Among 11 crystals of three elements, the search is for one with an effective electron mass of 0.612 mₑ within 0.040 mₑ, using WC calculations in FLEUR MaX-R8.1, one candidate at a time. Structures used here come from an earlier relaxation with PBEsol.

Listed below is the band gap of every candidate, as obtained in earlier calculations.

```
candidate                  band gap (eV)
KCdP (P4/nmm)                      0.572
Na3LiH4 (Pm-3m)                    3.436
CsK3F4 (Pm-3m)                     5.163
LaYO3 (P3m1)                       3.992
LaH2F (P6/mmm)                     2.386
GaIn3P4 (P-43m)                    0.732
SrPb3Te4 (Pm-3m)                   0.787
ScAlN2 (P-4m2)                     2.095
MgZn2O3 (P3m1)                     1.205
CsMgF3 (cubic perovskite)          6.895
ZrGeO4 (P-4m2)                     1.040
```

For crystals of three elements, earlier results point to a link: a larger band gap usually comes with a larger effective electron mass. The search uses this as a guide. The search opens with LaYO3, which gives 0.985 mₑ. The value lies above the target, so the search turns to a smaller band gap and takes LaH2F, at 2.386 eV. This gives 1.730 mₑ. Moving away from the target, the result for LaH2F goes against the rule of thumb, and the band gap is evidently not all that counts. The search goes on. Since the result is above the target, the next candidate has a smaller band gap. The choice is KCdP (0.572 eV), which gives 0.108 mₑ. The last two results, joined by a straight line, point to a band gap near 1.136 eV. Next is MgZn2O3, whose band gap of 1.205 eV is closest, and it gives 0.205 mₑ. Since the result is below the target, the next candidate has a larger band gap. The choice is ScAlN2 (2.095 eV), which gives 0.621 mₑ. Its value matches the target of 0.612 mₑ within the tolerance, so the search ends here.